Using the unnamed code with r2SCAN, we searched for the biaxial strain in the (10-10) plane that brought the mean nearest-neighbour distance of WC (WC type) to 2.2105 Å, within a tolerance of 0.0006 Å. Only the settings 0, +0.75, +1.5 and +2.25 % were available for the calculations.

We started at 0 % and obtained 2.1996 Å.

The value obtained so far was too low. Since stretching a crystal usually moves its atoms apart, the search moved to +0.75 %, which gave 2.2034 Å.

A straight line through the last two runs reached the target at about +2.15 %. The nearest available setting, +2.25 %, gave 2.2108 Å.

This value fell within the tolerance, so the search was concluded after three runs.